This workflow looks for the biaxial strain in the (11-20) plane that brings the band gap of SiO2 (P6_222) to 7.53 eV, allowing a deviation of 0.01 eV, and answers the question with HSE06@PBE calculations in GPAW. The structures used here were relaxed beforehand with r2SCAN, a separate method from the one used for the properties. The available settings are -2, -1, 0, +1 and +2 %, and runs at any other setting are not possible.

The initial run is made at +1 % and returns 7.46 eV. As the result is too low and the direction of change is not yet known, the workflow tries −1 % next and obtains 7.56 eV.

Drawing a straight line through the two most recent results puts the target near −0.4 %, so the next run uses the closest available setting, 0 %, and obtains 7.53 eV. The result is within the tolerance, so the workflow accepts it and stops the search.